**Tuning the mean nearest-neighbour distance of Al2Ga2GeO8 (C2/m) by pressure**

The question is which pressure brings the mean nearest-neighbour distance of Al2Ga2GeO8 (C2/m) to 1.8365 Å, within 0.0009 Å. Each run uses PBEsol in VASP 6.6.1. The search is limited to runs at 0, 1.5, 3 and 6 GPa.

At 0 GPa, the result is 1.8466 Å.

Because pressure usually brings the atoms closer together, a value that is too high points to 3 GPa. That setting gives 1.8371 Å. That is close enough to 1.8365 Å, within tolerance, so no further run is made.